# The formation energy of crystals of space group P-31m: a search for a given value

Among 10 crystals of space group P-31m, a crystal with a formation energy of -1.27 eV/atom, within 0.06 eV/atom, was sought. Candidates were calculated one after another with PBEsol in CP2K 2026.2.

The search made use of the mean atomic mass, known for every candidate, as listed in the following table.

```
candidate  mean atomic mass (u)
PbSb2O6                    60.7
ScInCu2O4                  43.9
AlGaIn2O4                  48.8
W2C                       126.6
SnSb2O6                    50.9
BaSb2O6                    53.0
SrSb2O6                    47.5
SrTa2O6                    60.6
Zr10Al7                    64.8
PbAs2O6                    50.3
```

Earlier results for crystals of space group P-31m showed that those with a higher mean atomic mass mostly had a higher formation energy, and this guided the choice of candidates. For the first candidate, SrSb2O6, the calculation gave a formation energy of -1.72 eV/atom. As the result lay below the target, SrTa2O6 was taken next for its higher mean atomic mass of 60.6 u, and it gave -3.17 eV/atom. Against the rule of thumb, the result for SrTa2O6 lay further from the target than before. The mean atomic mass therefore did not account for everything, and the search proceeded. Since the result was too low, the next candidate was chosen with a higher mean atomic mass. This was W2C (126.6 u), which gave -0.09 eV/atom. Since the result was too high, the next candidate was chosen with a lower mean atomic mass. This was Zr10Al7 (64.8 u), which gave -0.36 eV/atom. This was too high, so a crystal with a lower mean atomic mass was tried next: PbSb2O6, with a mean atomic mass of 60.7 u. It gave -1.22 eV/atom. The search therefore ended with this crystal, which came within the tolerance of the target.